# Screening crystals that contain cadmium by minimum direct gap

We search 13 crystals that contain cadmium for one with a minimum direct gap of 2.408 eV, within 0.080 eV. Each candidate is calculated in turn with LDA in VASP 6.6.1. We took the structures as relaxed with PBEsol and did not relax them again.

The mean atomic mass is already known for every candidate and is listed below.

```
candidate    structure  mean atomic mass (u)
Cd4Te3Se            Pm                 113.9
MgCdGeSnO6          R3                  42.4
Ca5CdO6             Cm                  34.1
ZnCd3Te4          P3m1                 114.1
ZnCdTe2            R3m                 108.2
BaCdAsF         P4/nmm                  85.9
Cd4HgTe5           I-4                 128.8
ZnCdW2O8            P2                  56.1
ZrCdAu6Se6          R3                 132.8
AlGaCdTe4          I-4                 102.8
CdTe          wurtzite                 120.0
Mg2Zn3Cd3O8         Pm                  44.4
Cd4Te3Se            Cm                 113.9
```

Among crystals that contain cadmium, a higher mean atomic mass has in earlier results mostly gone with a smaller minimum direct gap, and we use this to pick the next candidate.

The first candidate is Cd4HgTe5, and its minimum direct gap comes out as 0.245 eV. That falls short. A crystal with a lower mean atomic mass is next, namely Ca5CdO6 at 34.1 u, giving 2.383 eV. This crystal is the one we were looking for.